The search covers 13 crystals that contain silver and seeks a formation energy of -0.14 eV/atom, within 0.03 eV/atom. The formation energy of each candidate is calculated separately with PBE in GPAW 26.7.0. Earlier calculations give the volume per atom of each candidate, listed in the following table.

```
candidate	structure	volume per atom (Å³)
AgBS2	R3m	16.726
CrAgWS4	P2/m	20.512
Ag2P	P6/mmm	17.845
AlAgTe2	I-42d	31.322
Ag2O3	Fdd2	13.229
Ag3Pd3Sn2	Pmm2	17.711
YAg2P2	I4/mmm	18.777
TaAgIr2	Heusler	15.968
AlCu2Ag	P-6m2	16.673
AgBr	rock salt	24.947
NaAgO	I4/mmm	17.846
NbAg	CsCl type	18.058
In2CuAgSe4	Aem2	27.231
```

Within crystals that contain silver, earlier results link a larger volume per atom to a smaller value of formation energy in most cases. The candidates are chosen accordingly. First, YAg2P2 is calculated, giving a formation energy of -0.46 eV/atom. The result lies below the target. The search therefore moves to Ag2O3, whose volume per atom is smaller at 13.229 Å³, and obtains 0.02 eV/atom. A straight line through the last two results places the target at a volume per atom of about 15.078 Å³. Of the remaining candidates, TaAgIr2 comes closest with 15.968 Å³, and it gives -0.14 eV/atom. The result for TaAgIr2, -0.14 eV/atom, lies within the tolerance, which ends the search after three runs.